Exercise: find the share of Ca replaced by Sr for which the lattice parameter c of CaMg2 (P6_3/mmc) equals 9.9377 Å to within 0.0200 Å. We use PBEsol, as implemented in VASP 6.6.1. Only the settings 0, 25, 50, 75 and 100 % are available for the calculations.

Start with a run at 50 %. This gives 10.0147 Å. This is too high. One run alone does not tell us which way to go, so we try 0 %. It gives 9.8628 Å. From the last two points, a straight line predicts the target at roughly 25 %. We choose 25 %, which is closest. The result is 9.9408 Å. This is within the tolerance. The search ends here.